### Screening crystals that contain mercury for a target bulk modulus

Among 10 crystals that contain mercury, I look for one with a bulk modulus of 25 GPa, within 4 GPa, calculating one candidate at a time with SevenNet-0 in SevenNet. From earlier calculations, the candidates have the following values of mean nearest-neighbour distance.

```
candidate   structure  mean nearest-neighbour distance (Å)
Zn6CdHgSe8         Cm                                 2.51
MgHgBi         P4/nmm                                 3.01
Zn7HgTe2S6       P3m1                                 2.41
GaHgSn2O6          R3                                 2.08
Mg6HgO7        I4/mmm                                 2.10
MgHg3Se2S2       Amm2                                 2.58
Cs2HgPbBr6     P4/mmm                                 3.09
Zn6Hg2SeS7       P3m1                                 2.39
Zn3HgO4          P3m1                                 2.03
Li2HgSiTe4      I-42m                                 2.63
```

Earlier results for crystals that contain mercury show that those with a larger mean nearest-neighbour distance mostly have a lower bulk modulus, and I use that to guide the choice. I start with MgHg3Se2S2, which gives 45 GPa. Since the result lies above the target, I pick Li2HgSiTe4, whose mean nearest-neighbour distance is larger at 2.63 Å. It gives 25 GPa. It falls within the tolerance, so this crystal is the one, found after two runs.